The goal here is to find the pressure at which PbTe (rock salt) has a maximum zone-centre phonon frequency without LO shift of 49 cm⁻¹, within 1 cm⁻¹. We answer this with PBEsol, using VASP 6.6.1. Keep in mind that the settings are fixed in advance. Only 0, 0.5, 1 and 1.5 GPa can be used.

A first calculation at 1.5 GPa yields 57 cm⁻¹. The first run used a setting at one end of the range, and its value came out too high. Only settings on one side remain, so the next run uses 0.5 GPa. It gives 49 cm⁻¹. Since this is close enough to 49 cm⁻¹, the search is complete.